The task is to find which of 10 crystals of the CsCl type has a lattice parameter a of 2.586 Å, within 0.060 Å. Single-candidate runs with PBE in the unnamed code are used.

Known mean atomic mass of the candidates:

| candidate | mean atomic mass (u) |
|---|---|
| MnPd | 80.7 |
| CuZn | 64.5 |
| NiO | 37.3 |
| TlBr | 142.1 |
| LiO | 11.5 |
| RbCl | 60.5 |
| InP | 72.9 |
| SbP | 76.4 |
| AuCl | 116.2 |
| CsI | 129.9 |

Earlier results for crystals of the CsCl type show that those with a higher mean atomic mass mostly have a larger lattice parameter a. This guides the choice of candidates. TlBr is taken first. Result: 4.049 Å. Above target, so the next choice is RbCl, with a lower mean atomic mass of 60.5 u. It yields 4.001 Å. The value is above the target. The next candidate, LiO, has a lower mean atomic mass (11.5 u) and gives 2.492 Å. Below target, so the next choice is NiO, with a higher mean atomic mass of 37.3 u. It yields 2.612 Å. This crystal satisfies the tolerance for the target value 2.586 Å, which ends the search after four runs.